Using PBEsol in VASP, I search for the strain along [001] under uniaxial stress that gives ZrHf3C2N2 (Pm) a mean nearest-neighbour distance of 2.2758 Å, with a tolerance of 0.0004 Å. The available settings are -0.5, 0, +0.5 and +1 %. I cannot run the calculation at any other value.

Starting at 0 %, I get 2.2712 Å. The value so far is too low. Since stretching a crystal usually moves its atoms apart, I moved to +1 %, which gave 2.2757 Å. The search is complete after two runs, as the result falls within the tolerance.